The question is which of 10 crystals of space group Cccm that contain oxygen reaches a formation energy of -1.047 eV/atom, with a tolerance of 0.050 eV/atom. PBE+U calculations in VASP test one candidate at a time. Already available for each candidate is its mean atomic mass, as follows.

```
candidate  mean atomic mass (u)
KFeAgO2                   46.96
NaMnAgO2                  43.56
RbLiCoO2                  36.67
RbNaMnO2                  39.08
CsTlCoO2                  85.64
RbFeAgO2                  56.24
CsVW2O9                   53.50
RbLiNiO2                  36.62
CsNiAgO2                  66.29
BaFeBO4                   38.28
```

Among crystals of space group Cccm that contain oxygen, a higher mean atomic mass mostly goes with a higher formation energy, according to earlier results. The choice of candidate follows this.

First up is NaMnAgO2, with a result of -1.220 eV/atom.

Since the value is too low, KFeAgO2 follows, with its higher mean atomic mass of 46.96 u. The result is -1.112 eV/atom.

The last two results, joined by a straight line, suggest a mean atomic mass of about 49.01 u. Among the remaining crystals, CsVW2O9 at 53.50 u is closest. It gives -2.269 eV/atom.

CsVW2O9 goes the wrong way, which shows that mean atomic mass is not all that matters. The search continues from here. Since the value is too low, CsTlCoO2 follows, with its higher mean atomic mass of 85.64 u. The result is -1.031 eV/atom.

This crystal meets the target within the tolerance, which ends the search.